Question for this entry: at which thickness of a film with (11-20) faces does the electron affinity of GaAlN2 (P3m1) come to 3.65 eV (within 0.01 eV)? I answer it with PBE runs in CP2K. My runs have to be done at one of 4.8, 6.3, 7.9 and 9.5 Å.

Run 1 at 6.3 Å: 3.68 eV. Above target. One run is not enough to choose a direction, so next is 4.8 Å, giving 3.93 eV. Further from the target than before. On the other side, 7.9 Å gives 3.65 eV. That matches 3.65 eV within tolerance. Done.